Sought: the pressure that gives TiH2 (fluorite) a lattice parameter a of 4.3549 Å ± 0.0030 Å. Method: r2SCAN. Program: VASP 6.6.1. Calculations are available only at 0, 1.5, 3, 4.5 and 6 GPa.

Run 1: 0 GPa, result 4.4095 Å. It is known that pressure usually shortens the lattice parameters. As the value so far is too high, the search continued with 1.5 GPa. The result was 4.3948 Å.

The straight line through the previous two results meets the target at roughly 5.6 GPa, so the next run is at 6 GPa, the closest setting available. It gives 4.3546 Å. This satisfies the tolerance for the target value 4.3549 Å, and the search ends after three runs.

Runs are tabulated below in the sequence in which they were performed.

```
pressure (GPa)   a (Å)
0               4.4095
1.5             4.3948
6               4.3546
```